Search over pressure for a chosen lattice parameter c in CdPbSeS (P-6m2)

The lattice parameter c of CdPbSeS (P-6m2) is to be brought to 12.0586 Å (tolerance 0.0500 Å) by varying the pressure. Each run uses PBE+D3(BJ) in GPAW. The calculations can be done at 0, 1.5, 3 and 6 GPa and at no other settings.

Run 1, at 0 GPa, gives 13.1563 Å. Value too high at this point. Because pressure usually shortens the lattice parameters, the correction points toward 3 GPa. Run at 3 GPa: 12.4517 Å. The last two runs, joined by a straight line, put the target near 4.7 GPa. At 6 GPa, the nearest setting, the result is 12.0785 Å. That meets the target 12.0586 Å within tolerance. Search stopped after three runs.